Among 12 point defects in crystals that contain mercury, one is sought whose change in volume per atom is 2.329 %, within 0.200 %. Each candidate is calculated in turn, using r2SCAN in GPAW. Below, the distance to the site's neighbours of each candidate is given. All values stem from earlier calculations.

```
candidate    crystal structure                      defect  mean distance to neighbours (Å)
Cd2HgS3                  I-4m2  Cl-doped, cell of 30 atoms                           2.7868
Zn5HgSe6                    Pm                    8.33% Cl                           2.6732
ZnHg2Te3                  Imm2                    16.7% Bi                           2.7638
MgHgSe2                 P6_3mc  Te-doped, cell of 32 atoms                           2.7584
Zn3Hg3Te5S                P3m1                    16.7% Cu                           2.6056
ZnCd2Hg3Se6                 Cm                    16.7% Cl                           3.0443
MgHgTeSe                  P3m1                      25% Al                           2.6057
CdHgS2                     R3m  Se-doped, cell of 28 atoms                           2.6464
HgPd                    P4/mmm                      25% Au                           2.9594
ZnCdHgS3                  P3m1                      25% Ag                           2.4622
In2HgTe4                   I-4                      25% Zr                           2.7748
MgCdHg2Se4                Pmm2  Bi-doped, cell of 32 atoms                           2.8133
```

Earlier work on point defects in crystals that contain mercury gives a rule. A larger distance to the site's neighbours mostly means a larger change in volume per atom. The search follows this rule.

The first candidate is MgHgTeSe with 25% Al. Its change in volume per atom comes out as 0.683 %.

This falls short of the target. The next crystal, Zn5HgSe6 with 8.33% Cl, has a larger distance to the site's neighbours of 2.6732 Å. Its result is 2.383 %.

This is the crystal that was looked for. The search ends here.